**Matching a wanted volume per atom within crystals that contain tantalum**

Among 11 crystals that contain tantalum, one with a volume per atom of 11.68 Å³, within 0.20 Å³, is sought. Calculations use PET-OMat-S in UPET, for one candidate at a time.

We already know the mean atomic mass of every candidate. The values are listed here.

| candidate | structure | mean atomic mass (u) |
|---|---|---|
| TiTaMn2O6 | R3 | 43.5 |
| TaW2C3 | Amm2 | 97.4 |
| Ti2TaNi2PdGe3 | Amm2 | 79.8 |
| Zr2TaMoC4 | C2/m | 63.4 |
| Ta2NbAl9 | Fmmm | 58.1 |
| TaNbP2 | Cm | 84.0 |
| Ti3TaMn4 | Fmmm | 68.0 |
| Ti3TaSi8 | Cm | 45.8 |
| TaNbAs2 | Cm | 105.9 |
| TaV4FeO12 | Cmmm | 35.1 |
| Ta3VSi4 | Pmmm | 88.3 |

The choice follows a trend seen in earlier results for crystals that contain tantalum. Those with a higher mean atomic mass mostly have a larger volume per atom.

1. For Ta2NbAl9, the first candidate, the volume per atom is 16.01 Å³.
2. The result is too high. We turn to a lower mean atomic mass and choose TaV4FeO12 (35.1 u). It yields 10.70 Å³.
3. The last two results define a straight line. It meets the target at a mean atomic mass of about 39.3 u. TiTaMn2O6, at 43.5 u, is nearest among those left. It yields 11.79 Å³.

This crystal meets the target of 11.68 Å³. No more candidates need testing.